# Adjusting the pressure to bring CF4 (C2/c) to a target minimum direct gap

CF4 (C2/c): which pressure gives a minimum direct gap of 10.37 eV, to within 0.02 eV? Calculations with MS2 in VASP should answer this. Before these runs the structures were relaxed with a different method, HSE06+D3. We are restricted to 0, 0.5, 1 and 1.5 GPa. Any other setting cannot be run.

First run at 0 GPa: 10.02 eV.

A value below the target at the end of the range leaves only one direction open. The run with 1 GPa comes next and gives 10.27 eV.

Drawing a straight line through the last two points puts the target near 1.40 GPa. The closest setting on offer is 1.5 GPa. Result: 10.37 eV.

That meets the target of 10.37 eV within tolerance. No further runs needed.

All runs described above are listed below in the order in which they were made.

| pressure (GPa) | minimum direct gap (eV) |
|---|---|
| 0 | 10.02 |
| 1 | 10.27 |
| 1.5 | 10.37 |